Which of 11 crystals that contain mercury has a formation energy of -0.775 eV/atom, within 0.020 eV/atom? Candidates are calculated one at a time with PBE in VASP 6.6.1. The following table gives the mean atomic mass of every candidate, known in advance.

| candidate | structure | mean atomic mass (u) |
|---|---|---|
| Zn3HgSe2S2 | Cm | 77 |
| Cd2HgTe3 | Imm2 | 135 |
| Hg2Os2O7 | Fd-3m | 81 |
| Zn2Hg2SnS5 | Imm2 | 81 |
| Zn2Cd5HgSe8 | P3m1 | 95 |
| Zn2Cd3HgSe6 | P3m1 | 95 |
| CdHg4Se5 | I-4m2 | 131 |
| CrHg2O4 | I4/mmm | 74 |
| ZnHgSe2 | P3m1 | 106 |
| BeHg2Te3 | Imm2 | 132 |
| HgPb2Te3 | Immm | 166 |

For crystals that contain mercury, the formation energy is mostly higher where the mean atomic mass is higher, according to earlier results. The next candidate is chosen on this basis. The search starts with CdHg4Se5, whose formation energy comes out as -0.285 eV/atom. This is too high, so the next candidate has a lower mean atomic mass: CrHg2O4, with 74 u. It gives -0.767 eV/atom. The search stops here, since this crystal matches -0.775 eV/atom.